The density of GaMo4Se8 (F-43m) depends on the biaxial strain in the (110) plane. The setting at which it reaches 6.797 g/cm³, within 0.020 g/cm³, is located here by calculations with MACE-MPA-0 in MACE 0.3.16. Calculations can be performed only at the following settings: -2.4, -1.2, 0, +1.2 and +2.4 %.

The initial run is made at 0 %. It gives 6.602 g/cm³. The value obtained so far is too low. Since stretching a crystal usually lowers its density, the next run is made at -2.4 %, which gives 6.784 g/cm³. The deviation from the target is within the tolerance, and the search ends here.